Among 11 crystals that contain sulfur, one with a density of 1.735 g/cm³, within 0.100 g/cm³, is wanted. The calculations are done with AM05+U in VASP, candidate by candidate.

Here are the candidates with their mean atomic mass, which is known in advance.

| candidate | structure | mean atomic mass (u) |
|---|---|---|
| Zn3CdSe2S2 | P3m1 | 66 |
| Zn2Cd2SeS3 | P3m1 | 66 |
| ScAlCuAgS4 | I-4 | 46 |
| Ga2Cu2Se3S | C2 | 67 |
| MgMnS2 | P-4m2 | 36 |
| Zn2CdS3 | P3m1 | 57 |
| Li3NbS4 | P-43m | 30 |
| Al2CuAgS4 | I-42m | 44 |
| Zn2Pb2SeS3 | P3m1 | 90 |
| NbCu3S4 | P-43m | 51 |
| YCuSO | Pmm2 | 50 |

For crystals that contain sulfur, a higher mean atomic mass has mostly gone together with a higher density in earlier results, and this helps us decide which candidate to try.

A first calculation for Zn2CdS3 gives 4.567 g/cm³. That is too high. Moving to a lower mean atomic mass, we take Li3NbS4, whose mean atomic mass is 30 u. Its result is 1.763 g/cm³. The search ends here, as this crystal matches what we were looking for.